The task is to determine the strain along [001] under uniaxial stress that brings the elastic constant C33 of Sc2GaN3 (I4/mmm) to 492.3 GPa within 9.0 GPa. All runs use PBEsol in Quantum ESPRESSO. Only the settings -4.5, -3, -1.5 and 0 % can be run.

At −1.5 %, the first result is 424.2 GPa. This is below the target. One run does not show which direction to go, so a second run is made at 0 %. It gives 369.3 GPa. A straight line through the last two runs reaches the target at about −3.4 %. The nearest available setting is −3 %, which gives 486.1 GPa. The result meets the target of 492.3 GPa within tolerance. The search ends after three runs.